We determine, with LDA in the unnamed plane-wave code, the strain along [0001] under uniaxial stress at which Al2AsP (P3m1) attains an electronic permittivity of 8.966 to within 0.005. The accessible settings are restricted to 0, +1, +2 and +3 %.

Starting at 0 % gives 8.865. The opening run at an extreme setting came out too low, which leaves settings on one side only. At +1 %, the value is 8.889. Continuing beyond the last setting to +2 % gives 8.923. The linear estimate is about +3.3 %. Its nearest available setting, +3 %, returns 8.969. This satisfies the tolerance, and the search is complete after four runs.